For Si4Ge5Sn (I-4), the strain along [001] under uniaxial stress is sought at which the mean nearest-neighbour distance comes to 2.4230 Å within 0.0005 Å. The runs use r2SCAN in VASP. Calculations are available only at the following settings: -1.6, -0.8, 0, +0.8 and +1.6 %.

The search begins at +0.8 %, with a result of 2.4256 Å. The value so far is too high. Since stretching a crystal usually moves its atoms apart, the next run uses 0 %, which gives 2.4228 Å. The target of 2.4230 Å is thus met within the tolerance, and the search stops here.